Finding the biaxial strain in the (110) plane at which AuPt (P4/mmm) reaches a target strain normal to the plane

At which biaxial strain in the (110) plane does the strain normal to the plane of AuPt (P4/mmm) come to 1.77 %, within 0.20 %? This was determined from PBE calculations in SIESTA. Only the settings -1, -0.5, +0.5 and +1 % are accessible in the present set of runs.

Our initial setting of +1 % gives −1.58 %. At this stage the result was too low. It is known that a crystal that is stretched in a plane usually gets thinner across it, so −0.5 % was chosen next, giving 0.87 %. The linear estimate from the last two runs is about −1.05 %. Choosing the nearest setting, −1 %, gives 1.66 %. This meets the target: at −1 %, the value is 1.66 %, after three runs in total.

All calculations from this search appear in the following table, in the order in which they were run.

| strain (%) | normal strain (%) |
|---|---|
| 1 | −1.58 |
| −0.5 | 0.87 |
| −1 | 1.66 |